The goal is a strain normal to the plane of 2.29 % for TiO2 (rutile), within 0.20 %, by adjusting the biaxial strain in the (001) plane. The runs below were done with PET-MAD-S 1.6 in UPET. Runs can be set up at -3, -1.5, +1.5 and +3 %, but not at any setting other than these.

I started at +1.5 %, which gives -0.88 %.

Here it helps to recall that a crystal that is stretched in a plane usually gets thinner across it. The value is currently too low, so the next run uses -3 % and gives 2.19 %.

That is within tolerance of the target, so the search stops here.